Finding the strain along [001] under uniaxial stress that gives HfTi7O16 (P1) the wanted effective hole mass

At what strain along [001] under uniaxial stress does the effective hole mass of HfTi7O16 (P1) come to 1.570 mₑ, to within 0.004 mₑ? I looked for it with r2SCAN, run in VASP. The runs are limited to -2, -1, 0, +1 and +2 %.

The first run, at 0 %, gives 1.588 mₑ. The value is above the target. With a single run the direction is unclear, so I tried +1 %. That gives 1.568 mₑ. This is close enough to 1.570 mₑ. The search ends after two runs. For exactly 1.570 mₑ, interpolation between the runs gives about +0.90 %.